The aim is to find the pressure at which the lattice parameter c of Ta3Nb2Ru3 (R-3m) reaches 12.810 Å within 0.003 Å. Each run uses PW91 in SIESTA. Only the settings 0, 3, 6 and 12 GPa are available for calculation.

Starting at 0 GPa, the result is 12.828 Å. The last result was too high. The relevant physical fact is that pressure usually shortens the lattice parameters. Accordingly, 3 GPa was chosen next. This run gave 12.809 Å. The deviation from 12.810 Å is within the tolerance. In total, the search took two runs.